The question is at which strain along [11-20] under uniaxial stress the volume per atom of Pb3SeS2 (P-3m1) reaches 28.296 Å³, within 0.010 Å³. I answered it with MACE-MPA-0 calculations in MACE. For this I'm restricted to runs at -0.75, 0, +0.75 and +1.5 %.

My first run was at 0 %, which gives 28.230 Å³. At this point the value is too low. Since stretching a crystal usually gives it more volume, I moved to +0.75 %, which gave 28.302 Å³.

Since this is within the tolerance, I ended the search here. I'd expect exactly 28.296 Å³ at around +0.687 %, interpolating between the runs.